# Finding the share of Hf replaced by Ti that gives HfSe2 (Pca2_1) a wanted band gap

At which share of Hf replaced by Ti does the band gap of HfSe2 (Pca2_1) reach 0.76 eV, within 0.03 eV? We answer this with MS0 calculations in VASP. The crystal structures were relaxed beforehand with another method, HSE06. The choice is limited to 0, 25, 50, 75 and 100 %, the only settings at which runs can be made.

A first run at 100 % gives 0.43 eV. The first result, taken at an end of the range, was too low. That leaves settings on one side only, so we go on with 75 %, which yields 0.50 eV. We need to go further in the same direction. At 25 %, the result is 0.75 eV. This is within the tolerance, so the search stops here.